### Screening crystals that contain silicon by Debye temperature

Candidates from a set of 11 crystals that contain silicon are calculated one at a time with PBEsol in Quantum ESPRESSO 7.5, until one shows a Debye temperature of 560 K within 10 K. Earlier calculations provide the volume per atom for every candidate, as the following table shows.

```
candidate   structure  volume per atom (Å³)
Si2GeSnO8        Cmmm                  9.28
ScZrCo4Si4       Cmmm                 13.17
Si7Ge           P-43m                 20.32
FeSi        CsCl type                 10.18
ZrSiO          P4/nmm                 12.99
Si5Sn           I-4m2                 22.10
CoSi            P2_13                 10.53
Si3C5           P-43m                  9.11
SiGe             P3m1                 21.31
ReSi            P2_13                 13.46
Mg4SiPbO8       F-43m                 10.78
```

In earlier results for crystals that contain silicon, the Debye temperature is mostly lower where the volume per atom is larger. This guides which candidate we examine next.

1. The search begins with SiGe, which yields 452 K.
2. The value falls short of the target, and we choose Si7Ge, whose volume per atom is smaller at 20.32 Å³. It gives 566 K.

The calculation for Si7Ge gives 566 K, which meets the target.